# The band gap of crystals of space group P3m1: looking for a match

The task is to find, among 12 crystals of space group P3m1, a crystal with a band gap of 1.196 eV give or take 0.080 eV. We work through the candidates one by one, using G0W0@LDA in ABINIT 10.8.3. The structures used here come from an earlier relaxation with PBEsol.

For every candidate, the mean atomic mass is known in advance and listed below.

| candidate | mean atomic mass (u) |
|---|---|
| CaGaSiH | 34.7 |
| GaAlP2 | 39.7 |
| Al2GaN3 | 27.6 |
| Al2GaP3 | 36.1 |
| GaAlAs2 | 61.6 |
| MgCd2S3 | 57.6 |
| Al2GaAs3 | 58.1 |
| Al2GaSb3 | 81.5 |
| AlGa2AsP2 | 50.5 |
| Al2InSb3 | 89.0 |
| Al3Sb2As | 66.6 |
| Cd3SeS2 | 80.1 |

Among crystals of space group P3m1, a higher mean atomic mass usually goes with a smaller band gap, according to earlier results. This helps us decide which candidate to try next.

The search opens with Al2GaSb3, whose calculated band gap is 0.986 eV.

The value lies below the target, so we turn to Cd3SeS2, whose mean atomic mass of 80.1 u is lower. It comes out at 1.217 eV.

After two runs, we have our answer: Cd3SeS2, with 1.217 eV.